To find a crystal among 14 crystals that contain scandium whose maximum zone-centre phonon frequency without LO shift equals 148.35 cm⁻¹ within 20.00 cm⁻¹, we calculated the maximum zone-centre phonon frequency without LO shift candidate by candidate using PET-OMat-S in UPET. Each candidate's mean atomic mass was known beforehand and is given in the table below.

```
candidate	structure	mean atomic mass (u)
ScFeBi2O6	R3	61.5
Sc4InN5	I4/m	36.5
Sc2AlGaO6	R3	28.3
ScAl2GaN4	R-3m	28.1
KScTi2O6	P4/mmm	27.6
ScIr3	Cu3Au type	155.4
LaScH4	R-3m	31.3
ScTaS2	P-6m2	72.5
Sc4AlInN6	C2/m	33.8
Y4ScAs5	I4/m	77.5
Li12Sc4SO11	Amm2	16.8
ScGa3	Cu3Au type	63.5
ScGaN2	P4/mmm	35.7
GdScSb4	Amm2	114.9
```

Among crystals that contain scandium, earlier results indicate that a higher mean atomic mass is mostly accompanied by a lower maximum zone-centre phonon frequency without LO shift. This relation was used to select the next candidate. The initial calculation, for Li12Sc4SO11, gives 671.34 cm⁻¹. This is above the target, so we turned to a crystal with a higher mean atomic mass, namely Y4ScAs5 (77.5 u), which gives 197.13 cm⁻¹. The value exceeds the target, and we therefore selected GdScSb4, whose mean atomic mass of 114.9 u is higher. Its calculation gives 160.55 cm⁻¹. This candidate is accordingly the crystal in question, which brought the search to an end.